**Search over pressure for a target mean nearest-neighbour distance in NbN (WC type)**

Using Quantum ESPRESSO with PBEsol, we locate the pressure at which NbN (WC type) reaches a mean nearest-neighbour distance of 2.1983 Å to within 0.0010 Å. The available settings are limited to 0, 3, 6, 9 and 12 GPa.

At 12 GPa, the first calculation yields 2.1926 Å. The current value is too low. Since pressure usually brings the atoms closer together, the next run uses 6 GPa and gives 2.2041 Å. The last two runs define a straight line that meets the target at about 9.0 GPa. We therefore calculate at 9 GPa, the nearest option, which gives 2.1982 Å. The result meets the target of 2.1983 Å within the tolerance, so the search stops after three runs.